The target is a maximum zone-centre phonon frequency without LO shift of 520.8 cm⁻¹ for Be2PtRu (P4/mmm), within 0.9 cm⁻¹, and the setting to be found is the shear strain between [100] and [001]. All runs use PBEsol in the unnamed plane-wave code. Only the settings 0, +1.2, +2.4 and +3.6 % can be used for the calculations.

Starting at 0 %, the calculation gives 502.4 cm⁻¹. The starting setting sat at the edge of what is available, and the value it produced is too low. That leaves only settings on one side. Running +1.2 % next gives 505.0 cm⁻¹.

Going the same way, further than before, the run at +3.6 % gives 520.2 cm⁻¹. That result is close enough to 520.8 cm⁻¹, and the search stops.